# The Debye temperature across crystals that contain cadmium: looking for a given value

Among 11 crystals that contain cadmium, one with a Debye temperature of 385.91 K is wanted. Results within 8.00 K count as a match. The Debye temperature comes from PBEsol calculations in VASP 6.6.1, done for one candidate after another.

We begin with known values. The following table gives the volume per atom of each candidate from earlier calculations.

```
candidate            volume per atom (Å³)
Mg2ZnCdSO3 (Pm)                     14.83
CdHgS2 (Cm)                         25.16
Cd2SeS (I-42d)                      26.46
Al2GaCd3As3Se3 (Cm)                 25.19
MgZn2Cd3S6 (C2)                     22.44
CdPbF4 (P4/mmm)                     14.93
V2Cd2O7 (Fd-3m)                     11.11
MnCd2 (P4/mmm)                      21.10
CaCdF4 (P4/mmm)                     13.22
MgCd3Se2S2 (P3m1)                   25.94
Al2CdS4 (I-4)                       22.10
```

The choice of candidate follows earlier results. For crystals that contain cadmium, the Debye temperature mostly falls as the volume per atom rises.

For the first run, I chose Al2GaCd3As3Se3. Its calculated Debye temperature is 259.45 K. Since the value is too low, the search moves to a smaller volume per atom. The next candidate is MnCd2, with 21.10 Å³. It gives 239.39 K. For MnCd2, the value went further from the target. This does not fit the rule of thumb. The volume per atom alone does not decide the result. I continued the search. Since the value is too low, the search moves to a smaller volume per atom. The next candidate is CaCdF4, with 13.22 Å³. It gives 387.15 K. The result lies within the tolerance. This crystal is the answer, found after three runs.